Identifying a crystal with a chosen effective hole mass among crystals of space group Pm

We search 11 crystals of space group Pm for one with an effective hole mass of 0.19 mₑ to within 0.04 mₑ, computing each candidate in turn with LDA in GPAW. The structures used here were obtained from an earlier relaxation with rev-vdW-DF2. The candidates and their minimum direct gap, as obtained in earlier calculations, are:

```
candidate    minimum direct gap (eV)
Sn2Pb2Se3S                     0.761
WSiBi2O8                       1.696
Ge3SnSe2S2                     0.931
Ge3PbSe3S                      0.746
Mg2CdSnO4                      0.968
GeSnPb2S4                      1.023
Ge7SnTe3Se5                    0.573
Sn4Te2SeS                      0.625
WSiP2O8                        1.136
W2Mo2Te7S                      0.740
Sn2Pb2Te3Se                    0.473
```

Prior data on crystals of space group Pm link a larger minimum direct gap with a larger effective hole mass in most cases. This relation directs the search. We start with Ge3SnSe2S2, which gives 0.55 mₑ. This is too high, so a crystal with a smaller minimum direct gap follows: Ge3PbSe3S, with 0.746 eV. It gives 0.39 mₑ. Linear estimation gives a minimum direct gap of about 0.515 eV for the target. Among the candidates left, Sn2Pb2Te3Se lies nearest at 0.473 eV, and its result is 0.20 mₑ. No further candidates need to be examined, since this crystal meets the tolerance.